## Tuning the minimum direct gap of InBN2 (P-4m2) by biaxial strain in the (001) plane

This memo reports a search for the biaxial strain in the (001) plane at which InBN2 (P-4m2) has a minimum direct gap of 0.77 eV, to within 0.01 eV. All runs use PBEsol in VASP. Only the following settings can be checked: -3, -2, -1 and 0 %.

First, at -1 %: 0.74 eV. That is too low, and one run does not show which way to go. A second run at 0 % gives 0.77 eV. Since this is within tolerance, the search ends after two runs.